At which pressure does the band gap of CuInS2 (I-42d) reach 0.67 eV, within 0.01 eV? This was determined by EV93 calculations in VASP. The geometries were taken from an earlier relaxation performed with HSE06. The setting may take the values 0, 1.5, 3, 4.5 and 6 GPa and no others.

The search begins at 4.5 GPa, where the result is 0.74 eV.

Being above the target, the first value does not by itself indicate how to proceed, so 6 GPa is tried next and gives 0.77 eV.

According to a straight line through the last two values, the target should be met at roughly 1.0 GPa. The run at 1.5 GPa, the nearest setting available, gives 0.60 eV.

Fitting a straight line to the two most recent points suggests about 3.4 GPa. The closest setting that can be used is 3 GPa, where the result is 0.66 eV.

As this lies within the tolerance around the target value, 0.67 eV, the search stops here after four runs.